The question here is at which pressure the lattice parameter b of Al4CuRh (Cmmm) reaches 8.1678 Å, within 0.0200 Å. I answer it with calculations using vdW-DF-C09 in SIESTA. The setup allows runs at 0, 5, 10 and 15 GPa, with no settings in between or beyond these.

Starting at 0 GPa, the calculation gives 8.5297 Å. The value so far is too high. Since pressure usually shortens the lattice parameters, the next run moves to 10 GPa, which gives 8.2767 Å. A linear estimate from the last two points puts the target near 14.3 GPa. I run at 15 GPa, the closest setting, and get 8.1755 Å. This meets the target of 8.1678 Å within the tolerance, which ends the search.

The table below lists all runs described above, in the order in which they were made.

| pressure (GPa) | b (Å) |
|---|---|
| 0 | 8.5297 |
| 10 | 8.2767 |
| 15 | 8.1755 |